This record addresses the following question: at which biaxial strain in the (0001) plane does the volume per atom of ZnO (wurtzite) reach 12.675 Å³, within 0.020 Å³? The answer is determined by calculations with PBE in CP2K 2026.2. Results exist for the settings -1, 0, +1 and +2 % only. Intermediate settings were not computed.

A first calculation at +1 % gives 12.623 Å³. As stretching a crystal usually gives it more volume, and the value obtained so far was too low, the search continued with +2 %. The result was 12.747 Å³. Between the adjacent settings +1 % and +2 % the result passes 12.675 Å³, but neither setting gives a value within the tolerance. The best available is +1 %, which gives 12.623 Å³. Interpolating linearly between the two suggests that the target would be reached near +1.4 %.